The question is which of 14 point defects in crystals that contain aluminium has a maximum gap near the Fermi level of 0.998 eV, within 0.100 eV. The maximum gap near the Fermi level was calculated for one candidate at a time, with PBE+D3(BJ) in VASP. The table below gives the change in volume per atom of the candidates, taken from earlier calculations.

\begin{tabular}{lrrr}
\hline
candidate & crystal structure & defect & change in volume (\%) \\
\hline
Al4Se3S & P3m1 & Fe-doped, cell of 32 atoms & -1.24 \\
Al3Tl3TeSe5 & Cm & Ge-doped, cell of 36 atoms & 0.25 \\
AlGa4In3Se8 & P3m1 & 8.33\% Hg & 0.20 \\
Al2Cu2Bi2S3Cl8 & P6\_3/m & Sn-doped, cell of 34 atoms & -0.21 \\
Al4TeSe2S & P3m1 & 6.25\% Sn, +0.75\% biaxial strain in the (0001) plane & 0.03 \\
Al2Se2BrCl & Pmm2 & 6.25\% Sb, −1.2\% biaxial strain in the (001) plane & 1.00 \\
Al3InO6 & R3 & Ge-doped, cell of 40 atoms & 1.81 \\
Al4TeSeS2 & P3m1 & Zn-doped, cell of 32 atoms & -1.36 \\
MgAl2SiO6 & P-3m1 & Ga-doped, cell of 40 atoms & -0.20 \\
Al2Te3 & R3 & 6.25\% Mg & -0.29 \\
AlBPN & P-6m2 & Pb-doped, cell of 36 atoms & 1.14 \\
AlBN2 & Cm & 11.1\% Zn & 3.63 \\
AlHO2 & Cmc2\_1 & 12.5\% Si, +0.8\% biaxial strain in the (010) plane & 3.12 \\
AlClO & Pmmn & P-doped, cell of 24 atoms & 5.40 \\
\hline
\end{tabular}

Among point defects in crystals that contain aluminium, a larger change in volume per atom has generally gone together with a larger maximum gap near the Fermi level in earlier results. The selection here is guided accordingly.

For the first candidate, Ga-doped MgAl2SiO6, the maximum gap near the Fermi level comes out as 3.081 eV.

The value is too high. Moving to a smaller change in volume per atom, the next candidate was Fe-doped Al4Se3S, with -1.24 %, and it gave 0.230 eV.

Since the result is below the target, I chose a crystal with a larger change in volume per atom, namely Al2Te3 with 6.25% Mg (-0.29 %), which gave 0.624 eV.

That is too low, so the next candidate should have a larger change in volume per atom: Sn-doped Al2Cu2Bi2S3Cl8, at -0.21 %. It gave 0.991 eV.

The target is met by Sn-doped Al2Cu2Bi2S3Cl8, with 0.991 eV. In total, four runs were needed.